The search runs over 13 crystals of three elements. The target minimum direct gap is 5.8 eV, within 0.1 eV. One candidate at a time gets a revTPSS calculation in VASP. Earlier calculations already give the volume per atom for each candidate. The table shows them.

| candidate | volume per atom (Å³) |
|---|---|
| LiBO2 (P2_1/c) | 9.234 |
| MgGeN2 (P2_1/c) | 12.329 |
| PbZrO3 (cubic perovskite) | 14.473 |
| Na3NbS4 (I-43m) | 22.614 |
| TaAlO4 (P-4m2) | 9.878 |
| KTaO3 (cubic perovskite) | 12.916 |
| MgHg3Te4 (P-43m) | 35.185 |
| ScAgO2 (P6_3/mmc) | 13.956 |
| LaAlO3 (cubic perovskite) | 10.876 |
| Tl3SbBr6 (Fm-3m) | 40.297 |
| CaSb2O6 (P-31m) | 13.636 |
| Na3TaS4 (I-43m) | 22.751 |
| SrZrO3 (cubic perovskite) | 14.409 |

Earlier results for crystals of three elements show a trend. Those with a larger volume per atom mostly have a smaller minimum direct gap. We use this to guide the choice.

Take ScAgO2 first. It gives 2.7 eV. The result is too low, so the next volume per atom should be smaller. LiBO2 has 9.234 Å³. It gives 5.8 eV. That result falls inside the tolerance. The search ends here with this crystal, after two runs.